This search goes through 11 films that contain silicon to find one with a minimum direct gap of 3.9 eV, within 0.1 eV. Candidates are calculated one by one with PBEsol, using the unnamed plane-wave code.

The following table gives the mean nearest-neighbour distance of the candidates, taken from earlier calculations.

```
candidate	crystal structure	film	mean nearest-neighbour distance (Å)
MgSiN2(11-20)	P3m1	7.7 Å	1.7696
Si2N2O(110)	Cmc2_1	9.4 Å	1.6539
Sr3SiO(001)	Pnma	7.0 Å	2.5720
SiGe6C(11-20)	P3m1	3.8 Å	2.1864
ZrSiO4(101)	I4_1/a	12.9 Å	1.7228
KAgSiO3(001)	C2/c	7.5 Å	1.8708
Rb2SiI5Br(100)	I4mm	11.8 Å	2.8359
Si9C(11-20)	R3m	3.7 Å	2.1374
SiGe2Pb(100)	Pmn2_1	8.4 Å	2.4836
Si5Ge3C2(010)	Cm	3.5 Å	2.0271
Si7C(010)	Cm	3.6 Å	2.0401
```

For films that contain silicon, earlier results give a useful rule: when the mean nearest-neighbour distance is larger, the minimum direct gap is mostly smaller. The choice below follows this rule. First, ZrSiO4(101) is calculated. The result is a minimum direct gap of 3.6 eV. The value is short of the target, so a crystal with a smaller mean nearest-neighbour distance comes next. For Si2N2O(110), with 1.6539 Å, the result is 3.9 eV. The value is within the tolerance. This crystal is therefore the one sought, and the search ends after two runs.